### Which share of P replaced by N gives BP (zinc blende) the wanted lattice parameter a

This section looks for the share of P replaced by N at which the lattice parameter a of BP (zinc blende) is 4.0448 Å, within 0.0500 Å. All runs use LDA in CP2K 2026.2. The accessible settings are limited to 0, 25, 50, 75 and 100 %, and no intermediate values can be run.

At 75 %, the first run gives 3.8475 Å.

This is too low, and one run does not show which way to go, so a second run is made at 25 %. It gives 4.2837 Å.

Drawing a straight line through the last two results points to about 52 %. At 50 %, the nearest setting available, the result is 4.0707 Å.

This meets the target of 4.0448 Å within the tolerance, and no further runs are needed after three runs.